Using rev-vdW-DF2 in VASP 6.6.1, I compute the substitution energy of one candidate after another among 11 molybdenum-doped crystals until one is at 1.68 eV to within 0.10 eV. From earlier calculations I already have the change in volume per atom of each candidate:

| candidate | crystal structure | defect | change in volume (%) |
|---|---|---|---|
| WSeS | P-6m2 | Mo-doped, cell of 24 atoms | −0.07 |
| SnSeS | P3m1 | Mo-doped, cell of 24 atoms | −1.99 |
| NbReW2S8 | Pmm2 | Mo-doped, cell of 24 atoms | −0.15 |
| BiSe | P-3m1 | Mo-doped, cell of 36 atoms | −2.19 |
| W2TeSeS2 | P3m1 | Mo-doped, cell of 24 atoms | −0.06 |
| ZrTe5 | Cmcm | Mo-doped, cell of 36 atoms | −1.32 |
| VCoTe4 | P-6m2 | Mo-doped, cell of 24 atoms | −0.50 |
| TaWSe4 | P-6m2 | Mo-doped, cell of 24 atoms | −0.05 |
| ReNCl4 | I4 | Mo-doped, cell of 24 atoms | −0.61 |
| YNbSe4 | P2/m | Mo-doped, cell of 24 atoms | −1.18 |
| W4Te7Se | Pm | Mo-doped, cell of 24 atoms | −0.06 |

From what I have seen before for molybdenum-doped crystals, the substitution energy tends to fall as the change in volume per atom rises. I pick candidates on that basis. First run: Mo-doped ZrTe5, with a substitution energy of 3.16 eV. The result is above the target, so I picked Mo-doped VCoTe4, with a larger change in volume per atom of −0.50 %. Result: 0.27 eV. The result is below the target, so I picked Mo-doped YNbSe4, with a smaller change in volume per atom of −1.18 %. Result: 1.73 eV. That matches 1.68 eV within tolerance, so I have my crystal.